## Finding a target maximum zone-centre phonon frequency without LO shift among crystals of three elements

Among 12 crystals of three elements, one with a maximum zone-centre phonon frequency without LO shift of 770 cm⁻¹, within 30 cm⁻¹, was sought. Each candidate was calculated in turn with SevenNet-0+D3(BJ) in SevenNet 0.13.0.

Values of the volume per atom were available from earlier calculations for all candidates. They are collected in the table below.

\begin{tabular}{lr}
\hline
candidate & volume per atom (Å³) \\
\hline
MnCdS2 (R3m) & 23.08 \\
Sc3Al2N5 (C2/m) & 10.16 \\
LiBS2 (I-42d) & 14.59 \\
LiTaO2 (P6\_3/mmc) & 9.45 \\
TiNiGe (half-Heusler) & 14.76 \\
NaVS3 (R3c) & 19.55 \\
GaIn3Se4 (Pm) & 28.37 \\
Sn3CO8 (C2) & 12.67 \\
SnSiO4 (P6\_3mc) & 22.70 \\
Al2GaP3 (P3m1) & 20.21 \\
TiSnO4 (Cmmm) & 11.46 \\
MgZnTe2 (Pmn2\_1) & 30.53 \\
\hline
\end{tabular}

In earlier results for crystals of three elements, those with a larger volume per atom mostly had a lower maximum zone-centre phonon frequency without LO shift, and this trend guided the search.

The search began with Al2GaP3, whose maximum zone-centre phonon frequency without LO shift came out as 414 cm⁻¹.

To raise the value, a smaller volume per atom was needed. TiSnO4, with a volume per atom of 11.46 Å³, came next and gave 748 cm⁻¹.

The value was within the tolerance, so this crystal was taken as the result of the search.